Worked example: the biaxial strain in the (010) plane at which WMo6 (Fmmm) reaches a given mean nearest-neighbour distance

At what biaxial strain in the (010) plane does the mean nearest-neighbour distance of WMo6 (Fmmm) reach 2.6591 Å, to within 0.0040 Å? We answer this with calculations using PBEsol in VASP 6.6.1. Runs are available at -3, -2, -1 and 0 % only, so the answer must be sought among these settings.

The opening run is made at -3 %, and it returns 2.6311 Å.

As the current value is too low and stretching a crystal usually moves its atoms apart, the search moves to -2 %. This gives 2.6584 Å. We are within the tolerance, so the search is complete.